# Screening films with (100) faces that contain oxygen by electron affinity

The question: which of 10 films with (100) faces that contain oxygen has an electron affinity of 2.90 eV, within 0.07 eV? The electron affinity is calculated with revPBE in SIESTA, one candidate at a time. These calculations use structures that were relaxed with PBE. The band gap of every candidate is known from earlier calculations. Here they are.

```
candidate        crystal structure    film  band gap (eV)
HfO2(100)                 P4_2/nmc   9.0 Å           3.27
ZrHfO4(100)                  I-4m2   4.0 Å           4.46
NbAlO4(100)                   C2/m   5.8 Å           3.49
SiGeN2O(100)                  P2_1   9.7 Å           2.85
AlGaO3(100)                   C2/m   5.2 Å           2.28
ZrO2(100)                   Pca2_1  10.6 Å           3.75
ZnSiO3(100)                   C2/m   5.0 Å           2.15
SrZrTiPbO6(100)                I-4  11.4 Å           2.57
SiGeO4(100)                   Cmmm   6.1 Å           3.02
TaVO5(100)                  Pmn2_1   3.8 Å           2.19
```

We know something from earlier results. In films with (100) faces that contain oxygen, the electron affinity is mostly smaller when the band gap is larger. The search uses this. Starting with ZrHfO4(100), we obtain 2.61 eV. The last result is too low. So the next candidate has a smaller band gap: ZrO2(100), at 3.75 eV. It gives 2.94 eV. This is the crystal we wanted. No further candidates are needed.